Which share of F replaced by H gives LiF (rock salt) a transverse speed of sound of 4.68 km/s within 0.08 km/s? Calculations with PBEsol in VASP answer this. Runs are restricted to 0, 33.3, 50, 83.3 and 100 %, with no intermediate settings possible.

The first run, at 100 %, gives 7.34 km/s. Too high a value from the first run, made at the outermost setting, leaves one side to search. Running 83.3 % next yields 6.24 km/s. A linear estimate from the last two points gives about 60 %. The closest setting available, 50 %, gives 5.17 km/s. A straight line through the last two results puts the target near 35 %. We run the nearest available setting, 33.3 %, and get 4.87 km/s. The last step went the right way but not far enough. Going further, to 0 %, gives 4.47 km/s. The search ends without a match. The results at 0 % and 33.3 %, which are neighbours among the available settings, bracket 4.68 km/s, yet both fall outside the tolerance. 33.3 % comes closest, at 4.87 km/s. Linear interpolation puts the target near 17 %.